Tuning the maximum zone-centre phonon frequency without LO shift of Ti2O (CdI2 type) through the biaxial strain in the (0001) plane

For Ti2O (CdI2 type), the biaxial strain in the (0001) plane is to be found at which the maximum zone-centre phonon frequency without LO shift comes to 498.09 cm⁻¹, with a tolerance of 1.00 cm⁻¹. The runs are done with PBE in VASP 6.6.1. Runs can be performed at the following settings only: -4.5, -3, -1.5 and 0 %.

The first run is made at -1.5 %, and 488.73 cm⁻¹ is obtained.

This lies below the target. To see which way to go, a second run is made at -3 %, which gives 497.78 cm⁻¹.

497.78 cm⁻¹ at -3 % is within the tolerance, so the target is met.